Calculations with GPAW at the LDA level are applied to 10 crystals that contain iridium, one at a time, to find a crystal whose transverse speed of sound is 2.57 km/s within 0.06 km/s.

For each of the candidates, the mean nearest-neighbour distance has already been calculated in earlier work, and these values are collected in the table below.

| candidate | structure | mean nearest-neighbour distance (Å) |
|---|---|---|
| NbRhIr2 | P4/mmm | 2.716 |
| Al2CuIr | P4/mmm | 2.560 |
| Hg2Ir | P4/mmm | 2.717 |
| NbIr | P4/mmm | 2.764 |
| Al2CoIr | P4/mmm | 2.479 |
| Y3AgIr2 | P-3m1 | 2.926 |
| CuIr | WC type | 2.605 |
| TaMnAlIr | F-43m | 2.602 |
| TiIrSb | half-Heusler | 2.622 |
| HfIr | P4/mmm | 2.798 |

Earlier results for crystals that contain iridium point to a common trend: where the mean nearest-neighbour distance is larger, the transverse speed of sound is mostly lower. This relation guided the choice of candidates. The search starts with Y3AgIr2, for which the calculation gives 2.06 km/s. The value lies below the target, which points to a candidate whose mean nearest-neighbour distance is smaller. For HfIr, with 2.798 Å, the result is 1.93 km/s. That HfIr moves the result away from the target shows the limits of the rule of thumb, since the mean nearest-neighbour distance is not all that counts. Since the target is undershot, the next candidate is TiIrSb, whose mean nearest-neighbour distance is smaller at 2.622 Å, and it returns 2.53 km/s. This crystal is therefore the one that was sought, and the search ended there.